For Ni2SbAs (P-6m2), the pressure is sought at which the Fermi velocity equals 6.0 ×10⁵ m/s within a tolerance of 0.1 ×10⁵ m/s. The calculations are done with PBE in GPAW 26.7.0. A run may be performed at each of the settings 0, 2, 4 and 8 GPa, but at no other setting.

The initial calculation at 0 GPa yields 5.6 ×10⁵ m/s. The first run, at the extreme setting, gave a value that was too low, which leaves only one direction open. The run at 2 GPa comes next and yields 5.7 ×10⁵ m/s. Drawing a straight line through the last two points puts the target near 8.0 GPa. The next run is therefore made at 8 GPa, the nearest available setting, and gives 6.0 ×10⁵ m/s. This lies within the tolerance of the target value, and no further runs are needed.